The goal is a mean nearest-neighbour distance of 2.4233 Å for Mo4TeSeS6 (Pm), within 0.0010 Å. We vary the pressure and calculate with PBE+D3(BJ) in VASP. Calculations are available only at 0, 2, 4 and 8 GPa.

The first run, at 0 GPa, gives 2.4376 Å. So far the value is too high. The next setting is 2 GPa, chosen because pressure usually brings the atoms closer together. It gives 2.4300 Å. A straight line through the last two runs reaches the target at about 3.8 GPa. The nearest available setting is 4 GPa. It gives 2.4230 Å. This value is close enough to 2.4233 Å. The search is complete after three runs.